The question is at which pressure the mean nearest-neighbour distance of CoNi2PdSi8 (Cm) reaches 2.332 Å, to within 0.001 Å. We answer it by calculation with PET-OMat-S in UPET 0.3.1. It is worth stating the constraint explicitly: the only settings available for runs are 0, 1.5, 3 and 6 GPa.

We begin at 0 GPa and obtain 2.340 Å. The value so far is too high. Since pressure usually brings the atoms closer together, the next setting should lie on the side this indicates, and so we take 1.5 GPa, which gives 2.332 Å. This is within the tolerance, and the search is complete after two runs.